To find the share of Se replaced by Te at which SrSe (rock salt) has a Young's modulus of 65.8 GPa (within 0.2 GPa), calculations were run with PET-OMAD-S using UPET. Calculations exist at 0, 25, 50, 75 and 100 %. Settings in between were not run.

Starting at 75 %, the calculation gives 56.4 GPa. This is too low. With one run it is not yet clear which way to go, so a second run is made at 100 %. It gives 50.5 GPa. Drawing a straight line through the last two results puts the target near 35 %. The closest setting that can be used is 25 %, and it gives 65.3 GPa. That moved toward the target without reaching it. Going further, to 0 %, gives 65.7 GPa. That lies close enough to the target of 65.8 GPa, so no further runs are needed.

All runs from this section appear in the table that follows, listed in the order they were made.

```
share replaced (%)	Young's modulus (GPa)
75	56.4
100	50.5
25	65.3
0	65.7
```